This section searches 10 crystals that contain germanium for one with an effective electron mass of 0.585 mₑ, within 0.020 mₑ, calculating one candidate at a time with rVV10 in the unnamed code.

Listed below is the minimum direct gap for each candidate, as found in earlier calculations.

| candidate | minimum direct gap (eV) |
|---|---|
| Sr2GeSnF8 (P4mm) | 3.664 |
| InGeSb3S7 (P3m1) | 0.553 |
| GeS2 (Ibam) | 1.682 |
| Ge3SnI8 (R-3m) | 1.678 |
| HfTa2GeO8 (Pmm2) | 1.239 |
| ZnGe2H6 (P2_1/c) | 2.574 |
| GeSnSb4S8 (R-3m) | 0.387 |
| Sc2Ge2S5 (P-3m1) | 1.079 |
| Sc2Ge2O5 (P-3m1) | 1.152 |
| Y2Ge2O5 (P-3m1) | 0.968 |

For crystals that contain germanium, earlier results point to a trend: a larger minimum direct gap mostly comes with a larger effective electron mass. The choice of candidates follows it. Starting with Y2Ge2O5, the calculation gives 0.407 mₑ. With the value below the target, GeS2 is tried next for its larger minimum direct gap of 1.682 eV. The result is 0.588 mₑ. With this crystal found, the search is complete after two runs.